# Finding a crystal with a given effective hole mass among crystals of space group C2

Using LDA in GPAW 26.7.0, we look through 13 crystals of space group C2 one by one for an effective hole mass of 0.70 mₑ, within 0.10 mₑ. Structures were not relaxed in these runs but taken from a prior relaxation with PBEsol.

We already have the band gaps of all the candidates from earlier work:

\begin{tabular}{lr}
\hline
candidate & band gap (eV) \\
\hline
Si2CO6 & 6.2 \\
Nb2ZnCdSe7 & 0.3 \\
GeC3O8 & 4.1 \\
AlGa3InAs5 & 0.3 \\
Li2Ga2TeO3 & 1.8 \\
Zn2BeHgTe4 & 0.9 \\
SiSnSe2S2 & 1.5 \\
PtSn3Se2S6 & 0.7 \\
AlGa2In3P6 & 1.1 \\
ScInSi2O7 & 3.4 \\
SiGeSn2Se4S4 & 1.5 \\
Si3GeO8 & 4.7 \\
Si2GeSnO8 & 3.3 \\
\hline
\end{tabular}

The choice is guided by earlier results for crystals of space group C2, in which candidates with a larger band gap mostly have a larger effective hole mass.

The first candidate is AlGa2In3P6, and its effective hole mass comes out as 0.18 mₑ. The result is too low. Choosing a larger band gap, we take SiSnSe2S2, whose band gap is 1.5 eV, and get 0.62 mₑ. This is the crystal in question, found after two runs.